Goal: the pressure where Sc2Ge2O7 (C2/m)'s volume per atom comes to 11.920 Å³, within 0.050 Å³. Calculations are done with LDA in SIESTA 5.4.2. We can run the calculation at 0, 3, 6, 9 and 12 GPa only.

We begin at 0 GPa and get 12.168 Å³. So far the value is too high. Since pressure lowers the volume per atom, we move to 3 GPa. The result is 11.913 Å³. This is within the tolerance. The search ends.